At which share of Cd replaced by Zn does the Debye temperature of CdO (rock salt) reach 417 K, within 7 K? We answer this with PBE calculations in VASP 6.6.1. Only the settings 0, 25, 50, 75 and 100 % are available, so the search is limited to these values.

First setting: 25 %. Result: 357 K. That is too low. One run does not show which way to go, so a second run follows at 75 %. It gives 419 K. That is within the tolerance, and the search ends after two runs.